Which biaxial strain in the (001) plane gives Mn2Au (Fmmm) the wanted density

The task is to find the biaxial strain in the (001) plane at which Mn2Au (Fmmm) has a density of 11.78 g/cm³, to within 0.02 g/cm³. The calculations use PBEsol in GPAW. The calculations can be set up for the following settings and no others: -1, 0, +1 and +2 %.

We start at 0 % and obtain 11.89 g/cm³.

It is known that stretching a crystal usually lowers its density. The value so far is too high, so the next run uses +2 %, with a result of 11.70 g/cm³.

Fitting a straight line to the last two results puts the target near +1.2 %. The run at +1 %, the nearest setting, gives 11.79 g/cm³.

The deviation from the target of 11.78 g/cm³ is within the tolerance, so no further runs are needed.

The table gives each of these runs in the order in which they were carried out.

| strain (%) | density (g/cm³) |
|---|---|
| 0 | 11.89 |
| 2 | 11.70 |
| 1 | 11.79 |